Which of 8 crystals of the NiAs type has a Fermi velocity of 4.27 ×10⁵ m/s, to within 0.10 ×10⁵ m/s? To answer this, the Fermi velocity is calculated for individual candidates in turn, using WC in Quantum ESPRESSO. Structural relaxation was carried out in advance with PBE, not with the method used for the values reported here.

Each candidate is listed below together with its known mean atomic mass.

```
candidate  mean atomic mass (u)
PdBi                      157.7
PtSb                      158.4
CrAs                       63.5
CrP                        41.5
RhBi                      155.9
BiSb                      165.4
CrPb                      129.6
CrSb                       86.9
```

Previous results for crystals of the NiAs type suggest that a higher mean atomic mass is mostly accompanied by a higher Fermi velocity. The next candidate is chosen on this basis.

The first candidate is PtSb, whose Fermi velocity comes out as 7.48 ×10⁵ m/s. With the result too high, a candidate with a lower mean atomic mass is selected, namely CrAs at 63.5 u. It yields 4.34 ×10⁵ m/s. This is the crystal that was sought, and the search ends.